Task: find the biaxial strain in the (0001) plane at which the volume per atom of In7AsP6 (R3m) reaches 27.290 Å³, within 0.040 Å³. Each run calculates the volume per atom with GFN1-xTB in tblite. Calculations can be run at -0.8, 0, +0.8 and +1.6 % and at no other settings.

A first run at 0 % yields 26.803 Å³. The current value is too low. Since stretching a crystal usually gives it more volume, the next run uses +1.6 %, which gives 27.311 Å³. The result lies within the tolerance of the target, and the search stops after two runs.